For Ba2AlAs (Amm2), the thickness of a film with (010) faces is varied until the density of states near the Fermi level comes within 0.03 states/eV per atom of 1.00 states/eV per atom, with each setting calculated in VASP 6.6.1 at the PBE level. No setting other than 5.1, 7.6, 10.2 and 12.7 Å can be used in a run.

The initial setting is 10.2 Å, for which the calculation gives 0.90 states/eV per atom. Because a single run gives no indication of how the setting should be changed to raise the value, a second run is performed at 12.7 Å. The result is 0.81 states/eV per atom. Moving in the opposite direction, a run at 7.6 Å is made, giving 1.01 states/eV per atom. With this result inside the tolerance, the search is complete after three runs.